One at a time, candidates from 12 crystals of four elements are calculated with PET-OMAD-S in UPET until one shows a bulk modulus of 59 GPa, within 6 GPa. Earlier calculations give the volume per atom of each candidate, as listed below.

```
candidate    structure  volume per atom (Å³)
Ca4In4SbAs3        R3m                27.574
ZrNbCN          P4/mmm                11.495
YSc4AlN6            C2                11.277
CsSnBrCl2       P4/mmm                34.954
Mg6SbAsP2         C2/m                23.347
ScGaIn2N4         R-3m                11.433
Cd2SnPb2S5         R3m                22.752
ZrHf2TiSi4          Pm                16.350
Hf3Ti3Mo2N4         C2                13.277
Al4GaInP6           Cm                21.140
Ta2Nb2Si3Ge         Pm                15.915
YAlGaN3             P1                12.724
```

Earlier results for crystals of four elements show that those with a larger volume per atom mostly have a lower bulk modulus. This relation guides the choice among the candidates. The calculation for the first candidate, Mg6SbAsP2, yields 50 GPa. To raise the value, a crystal with a smaller volume per atom is needed. Cd2SnPb2S5, with 22.752 Å³, gives 62 GPa. The result agrees with 59 GPa within the tolerance, which identifies this crystal as the one sought.